At what pressure is the band gap of HfWO5 (I4mm) equal to 1.762 eV, within 0.030 eV? We settle this with PBE calculations in CP2K. Keep in mind that the runs are limited to 0, 2.5, 5 and 10 GPa.

We start at 0 GPa and get 1.591 eV. We started at the edge of the range and landed too low. From here the search can only go one way, so we try 5 GPa. This gives 1.686 eV.

A linear estimate from the last two points puts the target near 9.0 GPa, so we run at 10 GPa, the closest setting, and get 1.813 eV. There is no setting that meets the target. It lies between the results for 5 GPa and 10 GPa, and neither is close enough. We keep 10 GPa as the closest, with 1.813 eV, and note that a linear interpolation gives about 8.0 GPa for 1.762 eV.